Crystals of space group P-3m1 with a given volume per atom

Which of 9 crystals of space group P-3m1 has a volume per atom of 11.907 Å³, within 0.700 Å³? The volume per atom is calculated for one candidate at a time with PBEsol in Quantum ESPRESSO 7.5. Each candidate's mean atomic mass, known in advance, is given below.

| candidate | mean atomic mass (u) |
|---|---|
| BaCd2Sb2 | 121.1 |
| Ba2TiNbS6 | 60.8 |
| CaBe2N2 | 17.2 |
| TaNb2C3 | 67.1 |
| Cs2SnF6 | 55.4 |
| Ca2MgO3 | 25.4 |
| Sr3HfNb2O9 | 51.4 |
| Ti2NCl | 36.3 |
| Hg2Sb2Te5 | 142.5 |

Candidates are selected according to a trend among crystals of space group P-3m1: earlier results show that a higher mean atomic mass mostly goes with a larger volume per atom. Ba2TiNbS6 is taken first and gives 22.247 Å³. Too high, so the search turns to a lower mean atomic mass, choosing CaBe2N2 (17.2 u), which gives 9.002 Å³. A straight line through the last two results puts the target at a mean atomic mass of about 26.8 u. Of those left, Ca2MgO3 comes nearest (25.4 u) and gives 12.128 Å³. It is thus the crystal sought, found after three runs.